**Finding the biaxial strain in the (001) plane that gives Ba2TiSnO6 (Amm2) a chosen minimum direct gap**

Sought: the biaxial strain in the (001) plane at which Ba2TiSnO6 (Amm2) has a minimum direct gap of 2.740 eV, within 0.020 eV. Calculations with PBEsol in VASP 6.6.1. Runs are possible only at -1, -0.5, 0, +0.5 and +1 %.

First run at +0.5 % gives 2.497 eV. Too low, direction unknown from one run. Second run at 0 % gives 2.575 eV. A straight line through the last two results points to about -1.06 %. The nearest setting, -1 %, gives 2.736 eV. The search is complete after three runs, as this result lies within tolerance.